### Searching films with (110) faces for a target surface energy

The surface energy of 14 films with (110) faces is calculated one by one with PET-OMat-S+D3(BJ) in UPET until one comes within 0.060 J/m² of 0.597 J/m². Values of the mean nearest-neighbour distance for all candidates come from earlier calculations and are shown here.

```
candidate     crystal structure    film  mean nearest-neighbour distance (Å)
LuN(110)              rock salt  10.1 Å                               2.2189
ZrHfO4(110)              I4_1/a   5.4 Å                               2.0610
ZnS(110)            zinc blende   5.7 Å                               2.2844
InAgS2(110)               I-42d   6.2 Å                               2.4433
BAs(110)            zinc blende   6.8 Å                               2.0284
ZnSiAs2(110)              I-42d   7.9 Å                               2.3645
NaI(110)              rock salt  11.3 Å                               3.1298
Mg2CdO3(110)             I4/mmm   6.7 Å                               2.1254
InAgSe2(110)              I-42d   8.6 Å                               2.5777
TiO2(110)                  C2/m   7.1 Å                               1.8261
ZnGeP2(110)               I-42d   3.9 Å                               2.2718
MgSnAs2(110)              I-42d   8.7 Å                               2.5925
ZnSe(110)           zinc blende  12.0 Å                               2.4215
In2GeTe(110)              I-42d   4.5 Å                               2.7173
```

Since earlier results for films with (110) faces show that those with a larger mean nearest-neighbour distance mostly have a lower surface energy, the mean nearest-neighbour distance of each candidate offered a guide to where its surface energy would lie.

LuN(110) is calculated first. Its surface energy is 2.891 J/m². This is above the target, and NaI(110) is chosen next for its larger mean nearest-neighbour distance of 3.1298 Å. It yields 0.335 J/m². The result lies below the target. The next candidate therefore has a smaller mean nearest-neighbour distance: In2GeTe(110), at 2.7173 Å, which gives 0.454 J/m². A straight line through the last two results puts the target at a mean nearest-neighbour distance of about 2.2216 Å. Of the candidates left, ZnGeP2(110) comes nearest (2.2718 Å), and it gives 0.870 J/m². According to a straight line through the last two results, a mean nearest-neighbour distance of about 2.5642 Å should meet the target. The closest of the remaining crystals is InAgSe2(110), with 2.5777 Å, which gives 0.457 J/m². The last two results, joined by a straight line, point to a mean nearest-neighbour distance of about 2.4740 Å. Running InAgS2(110) (2.4433 Å), the nearest remaining, gives 0.565 J/m². The crystal therefore meets the condition, and no further candidates need to be checked.